The task is to find, among 17 crystals of four elements, one with a volume per atom of 14.60 Å³, within 0.60 Å³. Candidates are calculated one by one with rev-vdW-DF2 in VASP 6.6.1. Each candidate's mean atomic mass is already available. The table shows it:

```
candidate,mean atomic mass (u)
NbRe3Se3S5 (P3m1),87.40
WMo3Te7S (P3m1),116.41
Zr3Ge2Sn3C4 (P3m1),68.59
VSnBiTe4 (R3m),127.00
TaWTeSe3 (P3m1),121.55
Al3Ga3Sb2N4 (P3m1),49.14
GeBiSb3Se7 (P3m1),99.97
HfTiSe3S (P3m1),82.56
GaIn7GeSe7 (P3m1),93.68
ZnHgSeS (R3m),94.25
CrWP2Cl2 (P-6m2),61.45
ScGe3BiTe6 (R3m),112.49
V2W2Te7Se (P3m1),120.14
Ga2BSbN4 (P-6m2),41.01
WMoTe2Se2 (P3m1),115.49
Zr2TiSe4S2 (P-3m1),67.81
VSn2SbO6 (Amm2),50.61
```

Earlier results for crystals of four elements show that a higher mean atomic mass mostly goes with a larger volume per atom. This guides the choice among these candidates. The search begins with GeBiSb3Se7. The result is 26.68 Å³. Since the result is too high, the next choice is Ga2BSbN4, with a lower mean atomic mass of 41.01 u. The calculation gives 14.77 Å³. This crystal is the one we were looking for. The search ends after two runs.